# Screening crystals of space group Fd-3m that contain oxygen by longitudinal speed of sound

Which of 8 crystals of space group Fd-3m that contain oxygen reaches a longitudinal speed of sound of 5.496 km/s, within 0.030 km/s? We answer by computing candidates in turn with PET-OMat-S in UPET 0.3.1.

For guidance, the known mean atomic mass of each candidate appears below.

| candidate | mean atomic mass (u) |
|---|---|
| CsAlO2 | 47.97 |
| FeNiO2 | 36.63 |
| La2V2O7 | 44.70 |
| Mn2Re2O7 | 54.03 |
| Hg2Re2O7 | 80.51 |
| Mg2Re2O7 | 48.46 |
| RbAlO2 | 36.11 |
| RbRe2O6 | 61.54 |

Previous results on crystals of space group Fd-3m that contain oxygen indicate that the longitudinal speed of sound is mostly lower where the mean atomic mass is higher. The search relies on this trend.

The search begins with RbAlO2. Its longitudinal speed of sound is 6.349 km/s. The value lies above the target, so we move to a higher mean atomic mass. RbRe2O6 has 61.54 u and gives 5.788 km/s. Since the value is above the target, we try Hg2Re2O7, with a higher mean atomic mass of 80.51 u. This gives 5.280 km/s. The search ends without a match. The results so far and the search rule place the wanted crystal at a mean atomic mass between 61.54 u and 80.51 u. No untried candidate has a mean atomic mass in that range. The closest result was that of Hg2Re2O7, at 5.280 km/s.